### Search among crystals that contain oxygen for a specified elastic constant C44

Among 13 crystals that contain oxygen, the one with an elastic constant C44 of 20.40 GPa, within 5.00 GPa, was sought. The elastic constant C44 was calculated for one candidate at a time at the HSE06 level with the unnamed plane-wave code.

The volume per atom of each candidate, as known from earlier calculations, is listed in the following table.

```
candidate         structure  volume per atom (Å³)
InIrO4               I4_1md                11.628
SrO               NiAs type                16.855
CaGeO3     cubic perovskite                10.386
K2O            antifluorite                21.803
GaIrO4               I4_1md                10.184
SrMnSO6                P312                11.590
Y3AlO                 Pm-3m                20.937
AlIrO4               I4_1md                 9.628
GaAgO2                 R-3m                12.034
BaO               NiAs type                20.422
Ba2TiTaO6             Fm-3m                13.146
Ca2Ti2O5             P4/mmm                12.048
Ba6SiGeO2            P4/mmm                30.871
```

Among crystals that contain oxygen, a larger volume per atom has been found in earlier results to go mostly with a lower elastic constant C44, and the selection was guided accordingly.

Initially, GaIrO4 was calculated, and its elastic constant C44 was found to be 113.99 GPa.

This result is too high, so a crystal with a larger volume per atom was chosen next: K2O, whose volume per atom is 21.803 Å³. It gave 8.78 GPa.

Fitting a straight line to the last two results pointed to a volume per atom of about 20.520 Å³. Next was BaO, with 20.422 Å³, the nearest available. Result: 21.88 GPa.

Agreement within the tolerance was thereby obtained, and the search among the crystals was ended after three runs.